Single layers: search for a given electron affinity

Among 11 single layers, we looked for an electron affinity of 4.485 eV to within 0.100 eV, calculating one candidate at a time with PBE+D3(BJ) in the unnamed code. The table below lists the band gap of each candidate, taken from earlier calculations.

\begin{tabular}{lr}
\hline
candidate & band gap (eV) \\
\hline
MgCl2 & 6.1 \\
Ga2SeS & 2.2 \\
Pt3Se4S2 & 1.5 \\
NbI2O & 0.8 \\
BiSbN2F2 & 1.8 \\
AuBr & 1.9 \\
MnBi2Te4 & 0.6 \\
CaAsTe3 & 0.8 \\
ZrTiSnSe6 & 0.2 \\
PbO & 2.7 \\
As2O3 & 4.3 \\
\hline
\end{tabular}

We used a trend from earlier results for single layers: those with a larger band gap mostly have a smaller electron affinity. The search began with Ga2SeS. Its electron affinity was 3.793 eV. Since the result was too low, we chose Pt3Se4S2, with a smaller band gap (1.5 eV). Its result was 4.341 eV. Too low. The next candidate, NbI2O, had a smaller band gap of 0.8 eV and came out at 4.418 eV. This crystal met 4.485 eV, which ended the search after three runs.